For AlInCu2O4 (C2/m), the band gap depends on the strain along [100] under uniaxial stress. The search seeks a band gap of 1.055 eV, within 0.005 eV. The calculations use GPAW 26.7.0 with PBE. All structures were first relaxed with PBEsol. The values were then calculated on these structures. Calculations are available only at -1, -0.5, 0, +0.5 and +1 %.

A first calculation at 0 % yields 1.007 eV. This is too low. One run does not show which way to go. A second run is made at −1 %. It gives 1.056 eV. The result lies within the tolerance. No further runs were needed. Interpolating between the runs, exactly 1.055 eV corresponds to about −0.980 %.